**Searching among crystals of space group Cmcm for a chosen effective hole mass**

Among 13 crystals of space group Cmcm, a crystal with an effective hole mass of 0.8 mₑ is sought, with a tolerance of 0.1 mₑ. Each candidate is calculated in turn, using r2SCAN in VASP.

The candidates are listed below together with their minimum direct gap. Each value is taken from earlier calculations.

| candidate | minimum direct gap (eV) |
|---|---|
| InPbI3 | 2.267 |
| CsYHgSe3 | 1.841 |
| Ag2SiO3 | 1.300 |
| CsInCl2 | 1.748 |
| SnS | 1.056 |
| BiSbSe4 | 0.504 |
| CsNaCl2 | 5.490 |
| Te6Br2O11 | 2.998 |
| InI | 1.616 |
| CsLuCdTe3 | 1.932 |
| BiCN2F | 1.795 |
| AgBr | 2.094 |
| ZrAl2O5 | 5.466 |

Earlier results for crystals of space group Cmcm show that those with a larger minimum direct gap mostly have a larger effective hole mass. This guides the choice of candidates.

The first candidate, InI, gives 0.3 mₑ.

Since the result is too low, InPbI3 is chosen next for its larger minimum direct gap of 2.267 eV. It yields 1.1 mₑ.

Line through the last two results: minimum direct gap ≈ 2.023 eV. Nearest candidate left is AgBr at 2.094 eV. It gives 0.8 mₑ.

This crystal is therefore the one that was sought.